# Setting the strain normal to the plane of LaBi2 (Cmce): a search over biaxial strain in the (010) plane

At which biaxial strain in the (010) plane does the strain normal to the plane of LaBi2 (Cmce) reach −0.51 %, within 0.10 %? This is answered with PBEsol calculations in VASP. The available settings are limited to -2, -1, +1 and +2 %.

Run 1 at +2 % yields −0.88 %.
Current result: too low. Because a crystal that is stretched in a plane usually gets thinner across it, the search moves to −1 %. Result: 0.52 %.
A straight line through the last two runs reaches the target at about +1.2 %. The nearest available setting, +1 %, gives −0.46 %.
This meets the target of −0.51 % within tolerance, so no further runs are needed.